**Share of Zn replaced by Mg required for a specified shear modulus in ZnO (zinc blende)**

For ZnO (zinc blende), the share of Zn replaced by Mg is varied until the shear modulus equals 43.88 GPa within 0.60 GPa. Each run is a PET-OMat-S calculation in UPET. Calculations can be carried out for 0, 25, 50, 75 and 100 % only, and at no other setting.

The search starts at 25 %, which gives 42.79 GPa.

This is below the target. One run does not show which direction to go, so a second run is made at 75 %. It gives 48.73 GPa.

Since the target falls between the values at 25 % and 75 %, 50 % is chosen next. Result: 45.61 GPa.

The results for the adjacent settings 25 % and 50 % enclose 43.88 GPa, yet each lies outside the tolerance. The closest result belongs to 25 % and amounts to 42.79 GPa. Joining the two results by a straight line gives an estimate of about 35 % for the target.

The table below lists every run described above, in order of execution.

| share replaced (%) | shear modulus (GPa) |
|---|---|
| 25 | 42.79 |
| 75 | 48.73 |
| 50 | 45.61 |